Selecting among crystals that contain yttrium by bulk modulus

To find a crystal with a bulk modulus of 69.94 GPa within 5.00 GPa among 9 crystals that contain yttrium, candidates are calculated one after another with MACE-MPA-0 in MACE.

For each candidate, the volume per atom is known from earlier calculations and appears in the following table.

```
candidate  structure  volume per atom (Å³)
YCuTeO          P3m1                 21.43
YCdBrO2       P2_1/m                 21.82
CsYSO           Pmm2                 30.81
YMn6GeSn5      P-6m2                 17.85
NdYO3           P3m1                 14.80
KYHf2O6        Fm-3m                 13.84
YScIn2N4        Imma                 13.05
RbYHf2O6      P4/mmm                 13.86
YSc2N3         P-3m1                 12.63
```

The choice is guided by earlier results for crystals that contain yttrium: in these, a larger volume per atom mostly comes with a lower bulk modulus.

The first candidate is RbYHf2O6, with a bulk modulus of 166.11 GPa.

Since the result exceeds the target, the next choice is YCdBrO2, whose volume per atom of 21.82 Å³ is larger. It yields 44.91 GPa.

From a linear estimate, the target should correspond to a volume per atom of about 20.18 Å³. Next is YCuTeO, whose volume per atom of 21.43 Å³ is nearest to that, giving 61.39 GPa.

A value that is too low calls for a smaller volume per atom, so YMn6GeSn5, whose volume per atom is 17.85 Å³, is calculated next, giving 70.40 GPa.

This crystal is the one sought, which ends the search after four runs.